A crystal of the required Young's modulus among crystals of four elements

Using SevenNet-l3i5 in SevenNet, we calculated the Young's modulus of one candidate at a time, looking among 13 crystals of four elements for a value of 199.0 GPa within 9.0 GPa. The table below lists the volume per atom of each candidate, taken from earlier calculations.

| candidate | structure | volume per atom (Å³) |
|---|---|---|
| MgZn4HgO6 | Cm | 13.291 |
| AlInCu2O4 | C2/m | 12.180 |
| Al3Ga3SbAs5 | P3m1 | 24.831 |
| BaNaVF6 | P312 | 17.273 |
| InCuAgPt | Pmmm | 16.569 |
| Li2Zn2GaSb | Pm | 18.616 |
| Hf3CrMo2N6 | P3m1 | 10.828 |
| AlGaAg2S4 | I-4 | 21.950 |
| ZnRePb2O6 | Fm-3m | 13.139 |
| Nb2WCN2 | P-6m2 | 11.141 |
| Al2Ga2InSb5 | C2 | 31.166 |
| Mg2HfTiO6 | P4/mmm | 12.410 |
| TiVCN | P4/mmm | 9.355 |

The choice was guided by earlier results for crystals of four elements: among them, a larger volume per atom mostly came with a lower Young's modulus.

1. The search started with BaNaVF6. Its Young's modulus was 45.3 GPa.
2. The last value fell short of the target, so TiVCN, with its smaller volume per atom of 9.355 Å³, was calculated next, giving 383.8 GPa.
3. A straight line through the last two results put the target at a volume per atom of about 13.678 Å³. Of the remaining candidates, MgZn4HgO6 came nearest, at 13.291 Å³, and gave 82.9 GPa.
4. According to a straight line through the two latest points, the target corresponded to a volume per atom near 11.772 Å³. We chose AlInCu2O4, whose volume per atom of 12.180 Å³ came closest, and obtained 139.4 GPa.
5. The value lay below the target, so the search moved to a smaller volume per atom. For Hf3CrMo2N6, with 10.828 Å³, the calculation gave 270.4 GPa.
6. From the last two results, a linear estimate gave a volume per atom of about 11.565 Å³. Of those not yet calculated, Nb2WCN2 was nearest at 11.141 Å³. It gave 196.8 GPa.

The value was close enough to 199.0 GPa, and the search stopped with this crystal.